Search over shear strain between [010] and [100] for the mean nearest-neighbour distance of Co2NiCu2Ru3 (C222)

Calculations with PET-OMat-S in UPET were used to find the shear strain between [010] and [100] at which the mean nearest-neighbour distance of Co2NiCu2Ru3 (C222) came to 2.50 Å, to within 0.01 Å. Runs were available for 0, +2.25, +4.5 and +6.75 %, and only for these.

A first run was made at 0 %. It gave 2.55 Å.

Next came +2.25 %, which gave 2.54 Å. It was chosen because the first run, made at an extreme setting, had given a value that was too high, leaving settings on one side only.

A further step in the same direction, to +4.5 %, gave 2.52 Å.

A linear estimate from the last two runs put the target at about +6.8 %. The run was made at +6.75 %, the closest setting available, and gave 2.50 Å.

This lay close enough to 2.50 Å, and the search was ended after four runs.